Among 10 crystals of space group I4/mmm that contain aluminium, which reaches a volume per atom of 17.79 Å³ to within 0.70 Å³? Calculations with VASP 6.6.1 at the PBE level, one crystal at a time, decide it.

Known values of the mean atomic mass for the candidates:

\begin{tabular}{lr}
\hline
candidate & mean atomic mass (u) \\
\hline
AlSe3 & 66.0 \\
GaAl3N4 & 25.8 \\
AlB2As3 & 45.6 \\
AlClF2 & 25.1 \\
Al2C & 22.0 \\
Yb2LaAl2 & 107.8 \\
TaAl4 & 57.8 \\
Al2BN3 & 17.8 \\
AlB2Sb3 & 69.0 \\
Al4Cu & 34.3 \\
\hline
\end{tabular}

The choice is guided by earlier results for crystals of space group I4/mmm that contain aluminium: where the mean atomic mass is higher, the volume per atom is mostly larger.

1. The search begins with Al2C, at 11.74 Å³.
2. Below the target, hence AlB2As3 next, whose mean atomic mass of 45.6 u is higher. Result: 15.15 Å³.
3. By a straight line through the last two results, the target lies at a mean atomic mass of about 63.9 u. The closest remaining crystal, AlSe3 (66.0 u), gives 25.93 Å³.
4. The last two results, joined by a straight line, suggest a mean atomic mass of roughly 50.6 u. The remaining candidate nearest to it, TaAl4 at 57.8 u, yields 17.66 Å³.

The result is within tolerance, so this is the crystal sought, and the search ends after four runs.